This section searches for the strain along a shortest lattice vector under uniaxial stress at which WMoS4 (single layer) has a minimum direct gap of 1.74 eV, within 0.01 eV. The runs use SCAN in GPAW. All structures were first relaxed with PBE, and these relaxed structures were used here. No values are stored for settings other than -1.5, -0.75, 0, +0.75 and +1.5 %.

The first run, at 0 %, gives 1.78 eV.

This is too high, and one run does not show which way to go, so a second run follows at -0.75 %. It gives 1.81 eV.

The last two runs, joined by a straight line, point to about +1.00 %. The nearest setting available is +0.75 %, and it gives 1.74 eV.

With the target of 1.74 eV met within the tolerance, the search ends.